Our question: at what pressure does the lattice parameter a of YHF (half-Heusler) reach 5.286 Å, within 0.010 Å? We answer it with PBE calculations in VASP. The available settings are 0, 4, 8 and 12 GPa. No values in between can be computed here.

Our starting point is 0 GPa. There the value is 5.421 Å. So far the value is too high. Since pressure usually shortens the lattice parameters, the search moves to 4 GPa. That run gives 5.347 Å.

A linear estimate from the last two runs puts the target near 7.3 GPa. We take the closest setting we have, 8 GPa. The result is 5.285 Å. The result lies within the tolerance. The search is over after three runs.